For W2TeSeS2 (P3m1), we search for the biaxial strain in the (0001) plane that brings the density to 8.88 g/cm³. A result within 0.02 g/cm³ counts as a match. The method is rev-vdW-DF2, and the program is VASP 6.6.1. The runs are limited to -3, -2, -1 and 0 %.

We begin with a run at 0 %. It gives 8.74 g/cm³. The result was too low, so the setting had to change. From physics, stretching a crystal usually lowers its density. This points to -2 %, which gave 9.02 g/cm³. From the last two runs, a straight line puts the target near -1.0 %. We use -1 %, which is nearest. This gives 8.88 g/cm³. This result is within the tolerance. The search took three runs in total.